We want the biaxial strain in the (110) plane at which BaTi2PbO6 (P4/mmm) has a mean nearest-neighbour distance of 2.132 Å, with a tolerance of 0.001 Å. Each run is a MACE-MPA-0+D3(BJ) calculation in MACE 0.3.16. Only the following settings can be used in a run: -1, 0, +1 and +2 %.

The first run, at 0 %, gives 2.145 Å.
The next run uses -1 % and gives 2.132 Å. This choice follows from two facts: the value so far is too high, and stretching a crystal usually moves its atoms apart.
This lies within the tolerance around the target, and the search is complete after two runs.